The in-plane stress of WMoTeS3 (P3m1) as a function of biaxial strain in the (0001) plane, with a search for a target value

Using PBE+D3(BJ) in VASP, I searched for the biaxial strain in the (0001) plane that gives WMoTeS3 (P3m1) an in-plane stress of 7.133 GPa, within 0.800 GPa. Runs were possible only at -3, -1.5, +1.5 and +3 %, so the answer is limited to these settings.

The first run, at −1.5 %, gives −4.114 GPa. The last result was too low. Since more stretching needs more tensile stress, the target lies toward +3 %, and that run gave 6.887 GPa. This falls within the tolerance, so I ended the search.